The task is to find the share of Pb replaced by Si at which ZnPbCl6 (single layer) has a lattice parameter a of 6.0695 Å, to within 0.0200 Å. The calculations use r2SCAN in VASP. Only the following settings are available for runs: 0, 33.3, 66.7 and 100 %.

We begin at 100 % and obtain 6.0126 Å.

An initial calculation at the limit of the range gave a value below the target. Only settings in one direction are therefore left, and 66.7 % follows with 6.1352 Å.

Between 66.7 % and 100 %, which are adjacent settings, the result crosses the target of 6.0695 Å. Neither of them is within the tolerance, however. Of the two, 100 % comes closest with 6.0126 Å. Drawing a straight line between the two results, we would expect the target at about 85 %.